## A crystal with a chosen mean nearest-neighbour distance from among crystals of space group P6/mmm

We seek, among 9 crystals of space group P6/mmm, a crystal with a mean nearest-neighbour distance of 3.3135 Å to within 0.0500 Å. Each candidate is calculated in turn with r2SCAN, using GPAW 26.7.0. For guidance we have the mean atomic mass of each candidate, which is known in advance and given in the following table.

\begin{tabular}{lr}
\hline
candidate & mean atomic mass (u) \\
\hline
TlSb2 & 149 \\
LaCu3Pt2 & 120 \\
NbB2 & 38 \\
TaB2 & 68 \\
ZrPt6Si6 & 110 \\
TlBi2 & 207 \\
SnSb & 120 \\
HfP2 & 80 \\
VB2 & 24 \\
\hline
\end{tabular}

In earlier results for crystals of space group P6/mmm, the mean atomic mass and the mean nearest-neighbour distance have mostly risen together, so that a higher mean atomic mass points to a larger mean nearest-neighbour distance. This serves as a guide for the search.

The search starts with NbB2, and the result is 2.0078 Å. To raise the result, a crystal with a higher mean atomic mass is chosen, namely TlSb2 at 149 u, and it yields 3.2170 Å. As the last result is too low, we move to TlBi2, whose mean atomic mass is higher at 207 u, and obtain 3.3356 Å. That agrees with 3.3135 Å within the tolerance, so this crystal is the one we were looking for.